The search ran over 9 crystals of space group P3m1, looking for an elastic constant C44 of 11.62 GPa within 0.80 GPa. Candidates were calculated one after another with LDA in CP2K. The table below gave the formation energy for every candidate, taken from earlier calculations.

```
candidate   formation energy (eV/atom)
In3AsPN                         -0.029
Al2InBiAs2                      -0.184
InAlSb2                         -0.128
Ge2SnTe3                        -0.119
TiSnSe4                         -0.698
GaIn2AsP2                       -0.257
Sn4Se3S5                        -0.419
ZrSeS                           -1.583
SiSeS                           -0.539
```

Earlier results for crystals of space group P3m1 showed that those with a higher formation energy mostly had a higher elastic constant C44. We used that to guide the choice. The first candidate was In3AsPN, and its elastic constant C44 came out as 26.22 GPa. To bring the value down, the next pick had a lower formation energy. It was SiSeS, whose formation energy was -0.539 eV/atom, and the result was 11.34 GPa. So SiSeS met the target, at 11.34 GPa.